Finding the biaxial strain in the (001) plane at which SiCN2 (Pmn2_1) has the minimum direct gap we want

Which biaxial strain in the (001) plane brings the minimum direct gap of SiCN2 (Pmn2_1) to 2.561 eV? We accept anything within 0.040 eV. To find out, we run r2SCAN in the unnamed code. The catch is that runs exist for 0, +1, +2 and +3 % and for nothing in between.

The search begins at 0 %, which gives 2.671 eV. With the extreme setting yielding an excessive value in the first run, the remaining candidates all lie on a single side. The subsequent calculation at +2 % returns 2.285 eV. A linear estimate from the last two points puts the target near +0.6 %. We run at +1 %, the closest available setting. That gives 2.478 eV. The target 2.561 eV lies between the results for 0 % and +1 %. These two are neighbours among the settings. Neither result is within the tolerance. The closest is +1 %, with 2.478 eV. A straight line between the two results reaches the target at about +0.6 %.